I wanted one of 15 crystals of three elements with a maximum zone-centre phonon frequency without LO shift of 703.8 cm⁻¹, within 20.0 cm⁻¹. The candidates were calculated one by one with PBEsol in the unnamed plane-wave code. From earlier calculations we already know the mean nearest-neighbour distance of every candidate:

| candidate | structure | mean nearest-neighbour distance (Å) |
|---|---|---|
| Mo2SiP | P-6m2 | 2.4454 |
| K2SiF6 | Fm-3m | 1.9645 |
| YAlN2 | P-6m2 | 2.1513 |
| Ga2AsN | P-4m2 | 2.1332 |
| MgCo3O4 | P3m1 | 1.9293 |
| VSiGe | I4mm | 2.5771 |
| Hg4Se3S | P3m1 | 2.6126 |
| Zr3Ni3Sb4 | I-43d | 2.5903 |
| Mn3Ge2Pb | P6/mmm | 2.5027 |
| AlSbAs2 | P-4m2 | 2.5435 |
| AlMoC2 | P-6m2 | 2.0099 |
| ThFe2Si2 | I4/mmm | 2.4341 |
| SiGeO4 | P2_1/c | 1.8146 |
| NbVO4 | Pmn2_1 | 1.9160 |
| VFeRu2 | Heusler | 2.5587 |

Among crystals of three elements, the earlier data show mean nearest-neighbour distance and maximum zone-centre phonon frequency without LO shift mostly moving in opposite directions: a larger mean nearest-neighbour distance usually means a lower maximum zone-centre phonon frequency without LO shift. The choice of candidates follows that.

I started with YAlN2, which gives 647.4 cm⁻¹. Too low means going to a smaller mean nearest-neighbour distance. For AlMoC2 (mean nearest-neighbour distance 2.0099 Å) the result is 693.4 cm⁻¹. This one meets the target of 703.8 cm⁻¹, so the search ends here after two runs.